This search seeks the biaxial strain in the (0001) plane for which Se (P3_221) has a density of 5.118 g/cm³, with a tolerance of 0.008 g/cm³. Each run is a PBE+D3 calculation performed in Quantum ESPRESSO 7.5. Calculations are available only at the following settings: -1, -0.5, 0, +0.5 and +1 %.

A first calculation is made at 0 % and returns 5.057 g/cm³.

So far the value is too low. It is known that stretching a crystal usually lowers its density. The search therefore moves to −1 %, and the result is 5.133 g/cm³.

The target lies between the results at −1 % and 0 %, so the next run is made at −0.5 %, between the two. It gives 5.093 g/cm³.

The settings −1 % and −0.5 % are neighbours, and the target of 5.118 g/cm³ lies between their results, but neither result is within the tolerance. The closer of the two is −1 %, with 5.133 g/cm³. A linear interpolation between them reaches the target at about −0.81 %.